# Matching a desired band gap within a set of crystals of space group Pm-3m

Among 10 crystals of space group Pm-3m, one with a band gap of 6.95 eV (tolerance 0.20 eV) is sought. Candidates are calculated one after the other with HSE06@PBE in GPAW 26.7.0. Structural relaxation had been done separately, with PBE, prior to the calculations reported here. Known values of the mean atomic mass for the candidates are collected in this table.

| candidate | mean atomic mass (u) |
|---|---|
| Sr3CdF8 | 43.94 |
| Ca3CdF8 | 32.05 |
| NaLi3F4 | 14.98 |
| Ba3CaBr8 | 90.94 |
| Na3ClO | 24.08 |
| Mg3ZnO4 | 25.29 |
| Ba4Se3O | 100.28 |
| Pb4Te3Se | 161.32 |
| K8Se3S | 48.48 |
| Ba3CaF8 | 50.34 |

For crystals of space group Pm-3m, previous results indicate that the band gap is mostly smaller where the mean atomic mass is higher. This trend is used to choose candidates.

The first candidate is K8Se3S, and its band gap comes out as 2.93 eV.

Since the value is too low, the next candidate is NaLi3F4, with a lower mean atomic mass of 14.98 u. Its result is 9.79 eV.

From a linear estimate through the last two results, the target lies near a mean atomic mass of 28.85 u. The closest remaining candidate is Ca3CdF8, at 32.05 u, which gives 7.03 eV.

This is the crystal that was looked for, so the search ends here.